# Finding the share of Sb replaced by Se that gives GeSnSb2 (R3m) a target lattice parameter c

Which share of Sb replaced by Se brings the lattice parameter c of GeSnSb2 (R3m) to 18.4535 Å, within 0.0500 Å? The answer is sought with PBEsol in VASP. Calculations are available only at the following settings: 0, 6.25, 12.5 and 25 %.

At 25 %, the result is 17.4272 Å. The opening run took the outermost setting and fell short of the target. This leaves a single direction open. Moving to 6.25 % gives 18.3525 Å. The direction was right, the step too small. A run at 0 %, further on, gives 18.4801 Å. Here the result meets the tolerance, and the search ends.